The task is to find, among 9 crystals of space group I-4m2, a crystal with a formation energy of −3.436 eV/atom, give or take 0.100 eV/atom. Calculations with LDA, carried out in VASP, are made for one candidate after another. Earlier calculations give the volume per atom of each candidate, and these values are listed in the table below.

| candidate | volume per atom (Å³) |
|---|---|
| VMoC | 11.41 |
| TaAl2Ni | 14.07 |
| ZrHfSi2O8 | 10.60 |
| LaGa3Au | 19.23 |
| YTaSi2O8 | 10.78 |
| GeBi2Te2Se2 | 28.45 |
| In2BBi2P | 26.98 |
| In2CuAsTe2 | 28.38 |
| BaTiV2O8 | 13.03 |

The choice of candidates is guided by what earlier results show for crystals of space group I-4m2, namely that those with a larger volume per atom mostly have a higher formation energy.

1. We start with GeBi2Te2Se2, for which the calculation gives −0.115 eV/atom.
2. Being above the target, the result points toward a smaller volume per atom, so we calculate VMoC (11.41 Å³) and find −0.244 eV/atom.
3. Because the last value is too high, the next candidate should have a smaller volume per atom. ZrHfSi2O8, at 10.60 Å³, is chosen and yields −3.607 eV/atom.
4. Because the last value is too low, the next candidate should have a larger volume per atom. YTaSi2O8, at 10.78 Å³, is chosen and yields −3.385 eV/atom.

With that, the search is over, since this crystal matches the target within the tolerance after four runs.